### Which of the crystals that contain germanium has the required mean nearest-neighbour distance

The problem is to find which of 12 crystals that contain germanium has a mean nearest-neighbour distance of 2.568 Å, within 0.030 Å. The mean nearest-neighbour distance is calculated with LDA in VASP, for one candidate at a time. The known values of the mean atomic mass for the candidates are given in the following table.

```
candidate           mean atomic mass (u)
Ti3NbSi2Ge2 (Pmmm)                 54.74
Ta4AlGeC2 (P-6m2)                 105.93
Sc2GeS4 (I-4m2)                    41.54
Si3Ge5 (R3m)                       55.93
Pd4Ge2SnPb (P2_1)                 112.11
Be2CdGe2 (P4/nmm)                  55.14
GeSeS (P-3m1)                      61.22
Na4SiGeO6 (Cm)                     24.06
Si4GeC5 (R3m)                      24.50
Si4GePbN8 (R3m)                    36.02
SiGe2 (I4/mmm)                     57.78
HfGe5N8 (R-3m)                     46.69
```

Since earlier results for crystals that contain germanium show that a higher mean atomic mass mostly accompanies a larger mean nearest-neighbour distance, we let the mean atomic mass guide the choice. Starting with Si3Ge5, we obtain 2.386 Å. The result falls short of the target. We therefore turn to GeSeS, whose mean atomic mass is higher at 61.22 u, and obtain 2.479 Å. Since the value is too low, the next candidate should have a higher mean atomic mass. We choose Ta4AlGeC2 (105.93 u), which gives 2.311 Å. For Ta4AlGeC2, the value moved away from the target rather than toward it. The mean atomic mass is therefore not the only factor, and the search goes on. Since the value is too low, the next candidate should have a higher mean atomic mass. We choose Pd4Ge2SnPb (112.11 u), which gives 2.549 Å. This meets the requirement, and the search is complete after four runs.